# Band gap of WMo3Se5S3 (P3m1) as a function of biaxial strain in the (0001) plane

At which biaxial strain in the (0001) plane does the band gap of WMo3Se5S3 (P3m1) reach 0.56 eV, within 0.02 eV? GFN1-xTB calculations in tblite 0.8.0 answer this. Calculations are available only at 0, +0.8, +1.6 and +2.4 %.

Starting at 0 %, the run gives 0.67 eV.

Because the first run, at the end of the range, gave too high a value, all remaining candidates lie on one side. The next is +0.8 %, with a result of 0.56 eV.

The run at +0.8 % gives 0.56 eV, which meets the target of 0.56 eV.